Screening of crystals that contain potassium by volume per atom

The search covers 9 crystals that contain potassium and seeks a volume per atom of 38.1 Å³, within 1.0 Å³. The volume per atom of each candidate is calculated separately with SevenNet-l3i5 in SevenNet 0.13.0. The following table gives the known mean atomic mass of every candidate.

| candidate | structure | mean atomic mass (u) |
|---|---|---|
| RbKMg2F6 | Fm-3m | 28.7 |
| KScO2 | R-3m | 29.0 |
| K2Ba3Sr3 | R3m | 94.1 |
| KLiTaNbO6 | C2 | 41.6 |
| KNa2Cl3 | Immm | 31.9 |
| KLaNbRuO6 | F-43m | 46.8 |
| KBH4 | F-43m | 9.0 |
| KAgMo2C2 | P-6m2 | 60.5 |
| Cs2Rb3KBr6 | Cmmm | 86.7 |

Among crystals that contain potassium, a higher mean atomic mass mostly goes with a larger volume per atom, according to earlier results. The search makes use of this.

The first candidate is RbKMg2F6, with a volume per atom of 13.7 Å³. Because the result is too low, KAgMo2C2 is calculated next. Its mean atomic mass of 60.5 u is higher, and it yields 16.2 Å³. To raise the value, the next candidate is K2Ba3Sr3, with a higher mean atomic mass of 94.1 u. Its result is 59.3 Å³. A straight line through the last two results places the target at a mean atomic mass of about 77.6 u. Of the remaining candidates, Cs2Rb3KBr6 comes closest with 86.7 u, and it gives 38.4 Å³. This crystal matches the target 38.1 Å³, so the search stops here after four runs.